The question was at which strain along [010] under uniaxial stress the volume per atom of Al2Ga4AsP5 (Pmm2) would reach 20.63 Å³, within 0.01 Å³, and we answered it with PET-OMAD-S calculations in UPET 0.3.1. Only the settings -1.5, -1, -0.5 and 0 % are admissible for the calculations.

We started at -0.5 % and got 20.58 Å³.

At this point the value was too low. We knew that stretching a crystal usually gives it more volume, so we moved to 0 %, which gave 20.63 Å³. That fell inside the tolerance, and we were done after two runs.